Among 8 crystals of space group P-31m, we look for a minimum direct gap of 0.71 eV. A deviation of up to 0.02 eV is accepted. Candidates are calculated one by one with rev-vdW-DF2, using Quantum ESPRESSO.

Known in advance: the mean atomic mass of each candidate. Here it is:

| candidate | mean atomic mass (u) |
|---|---|
| AlGeTe3 | 96.48 |
| ScSiTe3 | 91.17 |
| TiPt2S6 | 70.04 |
| InGeTe3 | 114.05 |
| InSiTe3 | 105.14 |
| Hf2TiS6 | 66.36 |
| GeSn2Se6 | 87.10 |
| Zr2PtS6 | 63.32 |

For crystals of space group P-31m, a higher mean atomic mass mostly means a smaller minimum direct gap. We use this to choose the next candidate. First candidate: Hf2TiS6. Result: 1.01 eV. Above the target. Next candidate: GeSn2Se6, with a higher mean atomic mass of 87.10 u. Result: 0.49 eV. The result is below the target. Next: a crystal with a lower mean atomic mass, namely TiPt2S6 (70.04 u). Result: 0.70 eV. This crystal meets the target of 0.71 eV. The search ends after three runs.